The band gap of crystals that contain aluminium and a search for a target value

I have 12 crystals that contain aluminium to choose from and want one with a band gap of 3.2 eV, within 0.1 eV. The band gap is calculated with PBE in ABINIT 10.8.3, candidate by candidate. The crystal structures used here had already been relaxed with PBEsol. The following list shows the mean atomic mass of all candidates, which is available before the search begins.

```json
[
  {"candidate": "AlInB2N4", "structure": "R3m", "mean atomic mass (u)": 27},
  {"candidate": "ScAlInN3", "structure": "Cm", "mean atomic mass (u)": 38},
  {"candidate": "AlGa2P3", "structure": "I-4m2", "mean atomic mass (u)": 43},
  {"candidate": "TiAlCoPt", "structure": "Pmmm", "mean atomic mass (u)": 82},
  {"candidate": "TaAl", "structure": "WC type", "mean atomic mass (u)": 104},
  {"candidate": "Al5W", "structure": "P6_322", "mean atomic mass (u)": 53},
  {"candidate": "ScVAlAs", "structure": "Pmn2_1", "mean atomic mass (u)": 49},
  {"candidate": "ScAlGaInN4", "structure": "Imma", "mean atomic mass (u)": 39},
  {"candidate": "KAlO2", "structure": "Fd-3m", "mean atomic mass (u)": 25},
  {"candidate": "Al5BN6", "structure": "R3", "mean atomic mass (u)": 19},
  {"candidate": "AlH3", "structure": "Pnnm", "mean atomic mass (u)": 8},
  {"candidate": "RbAlO2", "structure": "Fd-3m", "mean atomic mass (u)": 36}
]
```

Among crystals that contain aluminium, a higher mean atomic mass mostly goes with a smaller band gap, as earlier results show. This tells me which candidate to try. I start with TiAlCoPt, whose band gap comes out as 0.0 eV. The result lies below the target. Next I take AlInB2N4, with a lower mean atomic mass of 27 u, and obtain 0.9 eV. The value falls short of the target, so I move to AlH3, whose mean atomic mass of 8 u is lower. The calculation gives 3.2 eV. This crystal meets the requirement, so no further candidates need to be checked.